# Choosing biaxial strain in the (0001) plane to set the density of Ti4VCN4 (R3m)

The aim is to find the biaxial strain in the (0001) plane at which Ti4VCN4 (R3m) has a density of 5.62 g/cm³, to within 0.01 g/cm³. I use LDA in SIESTA. I can run calculations only at the following settings: -0.75, 0, +0.75 and +1.5 %.

My first run is at 0 %. It gives 5.67 g/cm³. My current result is too high, and stretching a crystal usually lowers its density. I therefore chose +1.5 % and obtained 5.56 g/cm³. From a straight line through the last two points, the target lies at roughly +0.68 %. I use +0.75 % and get 5.62 g/cm³. It matches the target of 5.62 g/cm³ within the tolerance. Search complete.

The table below lists every run described above, in the order I made them.

```
strain (%)  density (g/cm³)
0                      5.67
1.5                    5.56
0.75                   5.62
```